At what strain along [110] under uniaxial stress does the uniaxial stress of TaSiGe (I4mm) reach 5.10 GPa, within 0.70 GPa? We answer this with PBEsol calculations in the unnamed plane-wave code. Only -2, -1, +1 and +2 % can be used as settings for the runs.

A first calculation at −2 % yields −8.06 GPa. So far the result is too low, and more stretching needs more tensile stress. That points to −1 %, which gives −3.92 GPa. The last two points, joined by a straight line, meet the target at about +1.2 %. We used +1 %, the nearest setting, which gives 3.75 GPa. That step went the right way but not far enough, so we moved on to +2 %, which gives 7.18 GPa. 5.10 GPa falls between the results for +1 % and +2 %, two adjacent settings, but neither result is within the tolerance, so no setting qualifies. The best is +1 %, with 3.75 GPa. A straight line between them meets the target at roughly +1.4 %.